We want to find the biaxial strain in the (0001) plane at which Al4Se3S (P3m1) has a strain normal to the plane of -0.9 %, within 0.2 %. To find it, we use calculations with PBE+D3(BJ), carried out in GPAW 26.7.0. Calculations are available only at the following settings: -3, -1.5, +1.5 and +3 %.

A first run at -1.5 % yields 0.8 %. The value so far is too high. Since a crystal that is stretched in a plane usually gets thinner across it, the next setting should lie on the side this indicates, so we try +1.5 %. It gives -0.8 %. That is close enough to -0.9 %, and the search stops after two runs.